**What share of Hf replaced by Zr gives HfO2 (P4_2/nmc) the lattice parameter c we are after**

You wanted to know what share of Hf replaced by Zr brings the lattice parameter c of HfO2 (P4_2/nmc) to 5.278 Å, give or take 0.003 Å. I ran SevenNet-0 calculations in SevenNet to find out. Bear in mind that the only settings available for runs are 0, 25, 50, 75 and 100 %.

The first run, at 100 %, gave 5.311 Å.

The first run used a setting at one end of the range, and its result was too high. That leaves only the settings on one side, so I tried 50 % next, which gave 5.279 Å. That falls within the tolerance, so no further runs were needed.